Which of 13 crystals that contain aluminium has a band gap of 2.060 eV within 0.100 eV? Candidates calculated in turn with HSE06 using VASP. Geometry from a prior relaxation with r2SCAN.

Listed below: candidates and mean atomic mass (known beforehand).

```
candidate             mean atomic mass (u)
AlPbP (P3m1)                         88.39
LaScAl2O6 (P-3m1)                    33.38
AlCo2SiGe2 (P-4m2)                   53.03
Al4GaAs5 (I-4)                       55.23
Al2AsP (R3m)                         39.96
Al2GaB2As5 (Imm2)                    51.99
AlGaInP3 (P6_3mc)                    50.74
Sc3AlN4 (Pm-3m)                      27.23
Al3GaSb4 (P-43m)                     79.71
Al2In4PN5 (P3m1)                     51.19
LiAlS2 (P6_3/mmc)                    24.51
YSc2AlN4 (Pmmm)                      32.73
Al2Ga5InSb2P6 (Fmm2)                 59.17
```

The choice of candidates relies on earlier results for crystals that contain aluminium, in which a higher mean atomic mass has mostly come with a smaller band gap. Start with Al2GaB2As5: 1.136 eV. To bring the result up, Al2AsP is calculated next, with a lower mean atomic mass of 39.96 u. It gives 2.066 eV. This crystal fits. No further candidates checked.